An elastic constant C13 of 124.6 GPa, within 4.0 GPa, is wanted from one of 11 crystals of space group R3m. Calculations with PBEsol in the unnamed plane-wave code test the candidates one after another.

The table below shows the formation energy of each candidate, as found in earlier calculations.

```json
[
  {"candidate": "MoSiC2", "formation energy (eV/atom)": 0.28},
  {"candidate": "Ga2In5N7", "formation energy (eV/atom)": -0.10},
  {"candidate": "Ga2In5As7", "formation energy (eV/atom)": -0.21},
  {"candidate": "MgZnSe2", "formation energy (eV/atom)": -0.93},
  {"candidate": "Ga2In5Sb7", "formation energy (eV/atom)": -0.07},
  {"candidate": "Al4AsP3", "formation energy (eV/atom)": -0.54},
  {"candidate": "B4AsP3", "formation energy (eV/atom)": -0.33},
  {"candidate": "VSiC2", "formation energy (eV/atom)": 0.08},
  {"candidate": "WSiC2", "formation energy (eV/atom)": 0.30},
  {"candidate": "BaSrTi2O6", "formation energy (eV/atom)": -3.24},
  {"candidate": "NbSiC2", "formation energy (eV/atom)": 0.13}
]
```

In crystals of space group R3m, a higher formation energy tends to come with a higher elastic constant C13. Earlier results show this, and it steers the next pick.

We start with NbSiC2, which gives 110.9 GPa.

Since the value is too low, the next candidate has a higher formation energy. That is WSiC2, with 0.30 eV/atom. Its result is 126.2 GPa.

This crystal fits. No further candidate is needed.